Search over thickness of a film with (11-20) faces for a set net spin moment per atom in FeNi (WC type)

For FeNi (WC type), the thickness of a film with (11-20) faces is varied until the net spin moment per atom comes within 0.01 μB of 1.81 μB. All runs use PBEsol in VASP. No setting other than 3.7, 4.9, 6.2 and 7.4 Å is open for a run.

The first calculation is done at 7.4 Å. It gives 1.66 μB. The first run sat at the edge of the available settings. It came out too low. Settings on only one side are left to try. The run with 4.9 Å gives 1.77 μB.

Not far enough yet. The next setting is 3.7 Å, further in the same direction. It gives 1.81 μB. The result meets the target within the tolerance. No further runs are needed.